# Going through crystals that contain silver for one with the wanted maximum atomic spin moment

This search goes through 11 crystals that contain silver looking for a maximum atomic spin moment of 1.88 μB (tolerance 0.10 μB). Each candidate is calculated on its own, using PBE in FLEUR MaX-R8.1. Each candidate's density of states near the Fermi level is known from previous calculations and listed below.

```
candidate           DOS within 0.2 eV of the Fermi level (states/eV per atom)
Mn2GaAg4Pb (R-3m)                                                         0.4
Co3Ag (Cu3Au type)                                                        1.1
Co3AgW2 (R-3m)                                                            1.6
ZnFeNiAg (Pmm2)                                                           0.8
Ti2Co3Ag (R-3m)                                                           1.5
Mn2Ag3Pd3 (I4mm)                                                          0.3
Nb2Ni3Ag (R-3m)                                                           1.4
AlCoAgIr (F-43m)                                                          1.1
Co2NiAg (Pmm2)                                                            1.2
AlCoAgPt (P4mm)                                                           0.9
CoNi3Ag2Sn2 (Pm)                                                          0.8
```

Among crystals that contain silver, a higher density of states near the Fermi level mostly goes with a smaller maximum atomic spin moment in earlier results. We use that to guide the choice. We started with Mn2Ag3Pd3. Its maximum atomic spin moment comes out at 4.04 μB. Since the value exceeds the target, the next candidate is Co3Ag, whose density of states near the Fermi level is higher at 1.1 states/eV per atom. Its result is 1.81 μB. This is the crystal we were looking for, found after two runs.